Which of the crystals that contain tungsten has the mean nearest-neighbour distance I was after

To find which of 12 crystals that contain tungsten reaches a mean nearest-neighbour distance of 2.395 Å (within 0.010 Å), I ran PBE+D3(BJ) in the unnamed code on one candidate after another. I started from the mean atomic mass, which is known for all candidates:

```
candidate        mean atomic mass (u)
Ta3WSeS7 (P3m1)                 85.84
W3MoO8 (Imm2)                   64.62
NbW2MoS8 (Pmm2)                 67.75
Ti2W2SeS7 (Pm)                  63.90
TaNbWSe6 (Cm)                  103.50
WMo3S8 (P-6m2)                  60.68
Cu2WS4 (P-42m)                  62.74
VWMo2S8 (Cm)                    56.93
WTeSe (R3m)                    130.14
WTeSe (Pnma)                   130.14
WMoSe3S (Cm)                    91.46
W3SnS8 (Imm2)                   77.23
```

Among crystals that contain tungsten, a higher mean atomic mass has mostly gone with a larger mean nearest-neighbour distance in earlier results. I relied on that when picking candidates.

I began with TaNbWSe6. Its mean nearest-neighbour distance comes out at 2.561 Å. Since the value is too high, the next choice is W3SnS8, whose mean atomic mass is lower at 77.23 u. The result is 2.428 Å. Fitting a straight line to the last two results, the target should be at a mean atomic mass of roughly 70.71 u. The closest remaining candidate is NbW2MoS8 (67.75 u), which gives 2.411 Å. Linearly, the last two results point to a mean atomic mass of about 58.83 u. The nearest remaining crystal is WMo3S8 with 60.68 u. It comes out at 2.402 Å. WMo3S8 meets the target with 2.402 Å, after four runs.